# Locating a desired refractive index among crystals that contain oxygen

Among 13 crystals that contain oxygen, we searched for one with a refractive index of 2.430, within 0.040, calculating the refractive index with PBEsol in VASP for one candidate at a time. Values of the minimum direct gap from earlier calculations were available for all candidates and are given below.

```
candidate	minimum direct gap (eV)
Mg2ZnCdO4 (R-3m)	1.75
Al2O3 (Cmcm)	4.47
CeO2 (rutile)	2.20
HfTiSn2O6 (I4mm)	2.13
Rb2MgC2O6 (R-3m)	4.15
SrCaTi2O6 (P4mm)	2.40
ZrHf3O8 (P-42m)	4.45
TiPbSO2 (P4mm)	1.40
TiSn3O8 (I-42m)	2.01
TiO2 (P6_3/mmc)	3.30
SiO2 (P6_322)	5.55
Sr6SnO8 (Fm-3m)	2.51
Sr3ZnO4 (Cmmm)	1.89
```

Previous results on crystals that contain oxygen showed the minimum direct gap and the refractive index mostly moving in opposite directions, those with a larger minimum direct gap having a lower refractive index. This guided the search. For Al2O3, calculated first, the refractive index came out as 1.886. This result was too low, so a crystal with a smaller minimum direct gap was taken next: Sr6SnO8, with 2.51 eV, gave 1.911. The result fell short of the target, so a candidate with a smaller minimum direct gap was calculated next. For TiPbSO2, with 1.40 eV, the result was 3.000. A straight line through the last two results placed the target at a minimum direct gap of about 1.98 eV. Of the remaining candidates, TiSn3O8 came closest, with 2.01 eV, and gave 2.392. The candidate TiSn3O8 met the target of 2.430 with 2.392, after four runs.